**Determination of the strain along [1-100] under uniaxial stress at which BN (P-6m2) attains a specified minimum direct gap**

The aim is to find the strain along [1-100] under uniaxial stress at which BN (P-6m2) has a minimum direct gap of 6.856 eV, to within 0.008 eV. Calculations were performed with DD-r2SCANH using VASP 6.6.1. Before the present calculations, each structure was relaxed with r2SCAN+rVV10. The search is restricted to the computed settings, namely 0, +1, +2 and +3 %.

Starting at 0 %, the value obtained is 6.895 eV. A value that is too high at the outermost setting leaves only one direction open. This was the outcome of the first run, and the search continued with +2 %, which gave 6.798 eV.

A straight line through the last two runs reaches the target at about +0.8 %. The nearest available setting is +1 %, which gives 6.854 eV. This value lies within the tolerance of the target, and the search stops after three runs.